For InCuH2O2 (C2), the question is which pressure gives a lattice parameter a of 7.814 Å within 0.008 Å. It is answered with PBEsol calculations, run in VASP. Calculations can be run only at the settings 0, 4, 8 and 12 GPa, so the answer has to be taken from among these values.

The first run, at 0 GPa, gives 8.342 Å. It is known that pressure usually shortens the lattice parameters. As the value obtained so far is too high, the search moves to 8 GPa, and the result there is 7.832 Å.

The result approached the target but fell short, so the search continues at 12 GPa, which gives 7.813 Å. The target, 7.814 Å, is reached within the tolerance, so the search ends. Interpolated between the runs, the setting that gives exactly 7.814 Å is close to 11.79 GPa.